Calculations with PBE0@PBE in GPAW are used to find the number of layers that gives MoTe2 (P6_3/mmc) a band gap of 1.832 eV, with a tolerance of 0.020 eV. The geometries were taken from earlier relaxations with rev-vdW-DF2. Runs are available at 1, 2, 3 and 4 layers and at no intermediate or further settings.

Starting at 2 layers, the calculated value is 2.065 eV.

The first value exceeds the target. To find which way to go, 4 layers is tried next, which gives 1.823 eV.

This meets the target within the tolerance. The search stops here, with two runs made in total.